This search targets a volume per atom of 11.67 Å³, within 0.03 Å³, for GaN (zinc blende). The variable is the biaxial strain in the (110) plane, and r2SCAN+D4 calculations in VASP supply each value. We restrict the runs to 0, +1, +2 and +3 %, and no intermediate settings are computed.

The first run, at 0 %, gives 11.32 Å³.

The current result is too low, and stretching a crystal usually gives it more volume. The next run therefore uses +1 % and yields 11.48 Å³.

The linear estimate from the last two runs points to about +2.2 %. We run the nearest available setting, +2 %, and obtain 11.66 Å³.

The value now falls within the tolerance, which ends the search after three runs.